**Searching over biaxial strain in the (001) plane for a target volume per atom in Sn3Pb5Se8 (P2/m)**

Here we search for one setting. What biaxial strain in the (001) plane brings the volume per atom of Sn3Pb5Se8 (P2/m) to 29.74 Å³? We accept any result within 0.08 Å³. The runs use CP2K 2026.2 with optB88-vdW. Our choice is limited to -2, -1, 0, +1 and +2 %. Any other setting is outside what we can compute.

The first run is at 0 %. It gives 30.31 Å³. So far the value is too high. Since stretching a crystal usually gives it more volume, the search moves to -2 %. That run gives 29.52 Å³. A linear estimate gives about -1.4 %. We pick -1 %, the closest available setting. The run gives 29.92 Å³. Neither -2 % nor -1 % works. They are neighbouring settings, and the target of 29.74 Å³ lies between their results, but outside the tolerance of each. The best we can offer is -1 %, with 29.92 Å³. A straight line between the two points crosses the target at about -1.5 %.